The target is a transverse speed of sound of 3.0 km/s, with a tolerance of 0.1 km/s. The candidates are 11 crystals that contain tantalum. The transverse speed of sound comes from PBEsol calculations in the unnamed plane-wave code, one crystal at a time. For each candidate, the volume per atom is known from earlier calculations. The values follow.

| candidate | structure | volume per atom (Å³) |
|---|---|---|
| TaMoN2 | P-6 | 10.946 |
| TaSN | P4/nmm | 12.568 |
| HfTa3CN3 | Pm-3m | 10.798 |
| ZrTaAlC | P6_3mc | 15.372 |
| HfTa2Nb2C5 | Imm2 | 11.197 |
| Ta4NbC4 | I4/m | 11.960 |
| Sr2TiTaNi2As4 | C222 | 19.793 |
| Ta3VC4 | Cmmm | 10.467 |
| ZrTaGe2 | R-3m | 18.594 |
| Ta2Al3Co | R-3m | 14.396 |
| TaVN2 | Pmm2 | 9.566 |

Among crystals that contain tantalum, those with a larger volume per atom mostly have a lower transverse speed of sound. The search uses this as a guide.

1. The first candidate is Ta3VC4. Its transverse speed of sound comes out at 4.2 km/s.
2. Too high. ZrTaAlC is chosen next for its larger volume per atom of 15.372 Å³. The result is 3.7 km/s.
3. This is too high. A crystal with a larger volume per atom is next: ZrTaGe2, with 18.594 Å³. It gives 2.5 km/s.

This search ends with no crystal found. It used three runs. The wanted volume per atom is expected between 15.372 Å³ and 18.594 Å³, based on the results and the search rule. The candidates not yet computed all fall outside that range. The best result is 2.5 km/s, obtained for ZrTaGe2.